Among 8 crystals of space group P2_1/c, we seek one whose Debye temperature is 498.45 K, within 9.00 K. Calculations with SevenNet-l3i5+D3(BJ) in SevenNet check the candidates one at a time.

Past calculations have worked out the volume per atom for each of these crystals. The table below collects them.

\begin{tabular}{lr}
\hline
candidate & volume per atom (Å³) \\
\hline
HfO2 & 11.48 \\
BaLa2HfO6 & 16.43 \\
KAuO2 & 16.15 \\
LiZnN & 10.86 \\
ZrHfO4 & 12.85 \\
SrSnO2 & 17.13 \\
Ca2HfSnO6 & 12.65 \\
LiCdN & 13.41 \\
\hline
\end{tabular}

A rule of thumb guides the next pick. In earlier results for crystals of space group P2_1/c, those with a larger volume per atom mostly have a lower Debye temperature.

We start with Ca2HfSnO6. The result is 525.60 K. Too high. LiCdN has a larger volume per atom, namely 13.41 Å³, so it comes next. It gives 277.32 K. A linear estimate points to a volume per atom near 12.73 Å³. The nearest remaining candidate is ZrHfO4, with 12.85 Å³. Its result is 503.02 K. The result is within the tolerance of the target value. This crystal is the answer.